## Target electron affinity of InAs (zinc blende): scan over thickness of a film with (110) faces

Calculations with WC in GPAW were run for InAs (zinc blende) to find the thickness of a film with (110) faces giving an electron affinity of 4.441 eV, within 0.050 eV. All structures used here had first been relaxed with PBE. Runs could be carried out only at 4.4, 8.7, 13.1 and 17.5 Å.

A first run was made at 8.7 Å. It gave 4.024 eV. Because the value was too low and one run could not tell the direction, the next run was placed at 4.4 Å. It gave 3.528 eV. That moved away from the target, and we turned to the other side with a run at 13.1 Å, which gave 4.296 eV. Going further in the same direction, we ran the calculation at 17.5 Å and obtained 4.445 eV. With this result inside the tolerance, the search was complete after four runs.